Which strain along [100] under uniaxial stress gives YScIn2N4 (Pmm2) a mean nearest-neighbour distance of 2.3218 Å, within 0.0010 Å? To find out, we ran optB86b-vdW calculations in VASP at several settings. The available settings for this search are -0.8, 0, +0.8 and +1.6 %, so the answer has to be taken from these alone.

A first calculation at 0 % gives a value of 2.3070 Å. With the value too low, the choice of the next setting follows from the fact that stretching a crystal usually moves its atoms apart. Accordingly, +1.6 % is tried next, and it yields 2.3219 Å. The search is therefore complete after two runs. If the runs are interpolated, 2.3218 Å itself corresponds to roughly +1.589 %.